Pressure required for a target lattice parameter c in Al2SbP (R3m)

A target lattice parameter c of 20.05 Å, with a tolerance of 0.03 Å, is set for Al2SbP (R3m). The required pressure is located by calculations with PBEsol in VASP. The available settings are limited to 0, 2, 4 and 8 GPa.

The first run, at 0 GPa, gives 20.24 Å. The value obtained so far is too high. Since pressure usually shortens the lattice parameters, 4 GPa was run next, and 19.90 Å was obtained. By linear estimate, the target should be reached at about 2.2 GPa. The next run is therefore made at 2 GPa, which gives 20.06 Å. This is within the tolerance, and the search ends after three runs.